### Identifying a crystal with a specified formation energy among crystals of space group I-4m2

The aim is to find which of 11 crystals of space group I-4m2 has a formation energy of -1.571 eV/atom, within 0.100 eV/atom. The formation energy is calculated for one candidate at a time with PBE in GPAW 26.7.0.

The table below lists the volume per atom of each candidate, taken from earlier calculations.

| candidate | volume per atom (Å³) |
|---|---|
| Al3Sb2As | 27.801 |
| Ga3Sb2As | 27.910 |
| ScNbSi2O8 | 10.668 |
| CsAlH4 | 20.530 |
| RbCd2AsTe | 38.301 |
| HfGeO4 | 12.738 |
| KNaPdH4 | 16.503 |
| ScTaSi2O8 | 10.691 |
| In3Sb2As | 33.908 |
| LuScP2O8 | 11.390 |
| GeSb2Te4 | 32.178 |

For crystals of space group I-4m2, earlier results indicate that the formation energy is mostly higher when the volume per atom is larger. This rule guided the next choice.

The first calculation is for In3Sb2As and gives -0.155 eV/atom.

The result is too high, so a crystal with a smaller volume per atom is chosen next: CsAlH4, with 20.530 Å³. It gives -0.186 eV/atom.

Too high a value calls for a smaller volume per atom. The next candidate, ScNbSi2O8 with 10.668 Å³, gives -2.827 eV/atom.

From the last two results, a linear estimate gives roughly 15.358 Å³ for the volume per atom. The candidate left that comes nearest is KNaPdH4 (16.503 Å³). It gives -0.251 eV/atom.

A straight line through the last two results puts the target at a volume per atom of about 13.513 Å³. Of the candidates left, HfGeO4 comes nearest, with 12.738 Å³, and it gives -2.443 eV/atom.

Based on the results and the rule used to guide the search, the crystal sought should have a volume per atom between 12.738 Å³ and 16.503 Å³. None of the remaining candidates falls within these limits, so the search was stopped. The nearest value came from HfGeO4 (-2.443 eV/atom).